### Solving for the biaxial strain in the (100) plane at which BaSrTiSnO6 (Pmmm) reaches a target volume per atom

The target is a volume per atom of 13.29 Å³ for BaSrTiSnO6 (Pmmm), within 0.03 Å³. The setting to vary is the biaxial strain in the (100) plane. Each run uses PET-MAD-S 1.6 in UPET 0.3.1. We can run the calculation at -1.2, 0, +1.2 and +2.4 %, and at no other setting.

At +2.4 %, the first run yields 13.51 Å³. The value so far is too high. We know that stretching a crystal usually gives it more volume. The next setting is therefore 0 %. It gives 13.06 Å³. From the last two runs, a straight line gives about +1.2 %. We take +1.2 %, the nearest setting. It returns 13.28 Å³. The target of 13.29 Å³ is met within the tolerance. The search stops here.